Screening crystals of space group Cm that contain tellurium by formation energy

From 13 crystals of space group Cm that contain tellurium, find one with a formation energy of -0.3100 eV/atom, to within 0.0300 eV/atom. Candidates are calculated singly with r2SCAN+D3(BJ) in VASP 6.6.1. The table gives the known mean atomic mass of the candidates:

| candidate | mean atomic mass (u) |
|---|---|
| Bi2As4Te8Se | 121.16 |
| Bi6Te3Se2S4 | 128.19 |
| Ga3In3TeSe5 | 89.67 |
| Bi2Sb4Te8Se | 133.65 |
| Pt8Te3Se5 | 146.14 |
| In2TeSe | 109.05 |
| Nb3WTeSe4S3 | 83.52 |
| Ga6TeSe5 | 78.40 |
| Sc4Bi2Te8Se | 113.17 |
| Bi5SbTe8S | 147.97 |
| Al3Tl3TeSe5 | 101.38 |
| ScSb3Te2Se4 | 98.13 |
| W4TeSe6S | 114.07 |

Among crystals of space group Cm that contain tellurium, a higher mean atomic mass has mostly gone with a higher formation energy in earlier results, so the search uses this as a guide.

Starting with ScSb3Te2Se4, the result is -0.6492 eV/atom. To bring the value up, Bi6Te3Se2S4 is taken next, since its mean atomic mass is higher (128.19 u). The result is -0.3435 eV/atom. A straight line through the last two results puts the target at a mean atomic mass of about 131.48 u. Of the crystals left, Bi2Sb4Te8Se comes nearest (133.65 u) and gives -0.1905 eV/atom. Based on the results so far and the search rule, the mean atomic mass of the wanted crystal should lie between 128.19 u and 133.65 u. None of the untried candidates has a value there, so the search stops without a result. The closest value, -0.3435 eV/atom, belongs to Bi6Te3Se2S4.